Problem: among 12 crystals that contain cerium, find one with a mean nearest-neighbour distance within 0.030 Å of 2.037 Å. Method: PBEsol, in CP2K 2026.2, calculating one candidate after another. We already know the mean atomic mass of all candidates:

\begin{tabular}{lrr}
\hline
candidate & structure & mean atomic mass (u) \\
\hline
CeRh3B & Pm-3m & 91.9 \\
CeCdCuO4 & I4mm & 54.3 \\
Ce2ZrS6 & P-3m1 & 62.6 \\
CeCuPbO4 & I4mm & 67.8 \\
CeO2 & I4\_1/amd & 57.4 \\
CeO2 & fluorite & 57.4 \\
Ce2ZrSe6 & P-3m1 & 93.9 \\
CeNi2B2C & I4/mmm & 48.5 \\
CeO2 & rutile & 57.4 \\
CeZnCuO4 & I4mm & 47.6 \\
CeMo2Si2C & P4/mmm & 66.7 \\
LaCeCl6 & P-6 & 61.5 \\
\hline
\end{tabular}

Among crystals that contain cerium, a higher mean atomic mass mostly goes with a larger mean nearest-neighbour distance, according to earlier results. This helps us choose the next candidate.

1. A calculation for LaCeCl6 comes first and yields 2.915 Å.
2. This is too high, so we turn to a crystal with a lower mean atomic mass: CeZnCuO4, with 47.6 u. It gives 2.036 Å.

We have found the crystal we were looking for, which ends the search.